Using PBEsol in VASP, I searched for the strain along [110] under uniaxial stress that brings the density of SiO2 (rutile) to 4.177 g/cm³, within 0.008 g/cm³. Runs can be done at 0, +1.5, +3 and +4.5 % and at no other setting.

I started at 0 %, which gave 4.228 g/cm³.

The current value is too high. Stretching a crystal usually lowers its density, so I chose +1.5 % as the next setting. It gave 4.177 g/cm³. Since this lies within the tolerance, no further runs were needed. The search took two runs in total.